In this exercise we ask at which share of Ga replaced by In the band gap of Ga2O3 (R-3c) reaches 2.94 eV, within 0.08 eV. We answer the question with revPBE calculations in Quantum ESPRESSO. Before these calculations, all structures were relaxed with a different method, PBEsol. For this task, the runs have been set up at 0, 25, 50, 75 and 100 % and at no other settings.

At 50 %, where we start, the calculation gives 1.90 eV. That is below the target, but one point is not enough to know in which direction to move. A second run at 100 % gives 1.31 eV. That moved us away from the target, so the next run is on the other side, at 25 %. It gives 2.33 eV. That moved us towards the target without reaching it, so the next run is further on, at 0 %. It gives 2.91 eV. The result is within the accepted tolerance, so we can stop.